The goal is a Fermi velocity of 10.143 ×10⁵ m/s for ZrHfN2 (P4/mmm), within 0.020 ×10⁵ m/s. We vary the biaxial strain in the (001) plane and calculate with MS2 in VASP 6.6.1. Calculations are available only at 0, +1, +2 and +3 %.

A first run at 0 % yields 10.509 ×10⁵ m/s. The search began at an end of the available settings. That result exceeds the target. The next candidate is +2 %, on the only side left. It yields 10.294 ×10⁵ m/s. The last two runs suggest, by a straight line, about +3.4 %. The closest setting we can use is +3 %. It yields 10.148 ×10⁵ m/s. The tolerance is met, and the search ends here.